Tuning the volume per atom of Al6AsP5 (P-4m2) by varying the pressure

For Al6AsP5 (P-4m2), find the pressure that gives a volume per atom of 20.41 Å³, within 0.04 Å³. Method PBEsol, program ABINIT. Only 0, 1, 2, 3 and 4 GPa are available as settings.

At 3 GPa the result is 20.21 Å³.

So far the value is too low. It is known that pressure lowers the volume per atom, so the next run uses 2 GPa and gives 20.43 Å³.

That meets the target of 20.41 Å³ within tolerance after two runs. Search complete.

Interpolated between the runs, the setting for exactly 20.41 Å³ is about 2.09 GPa.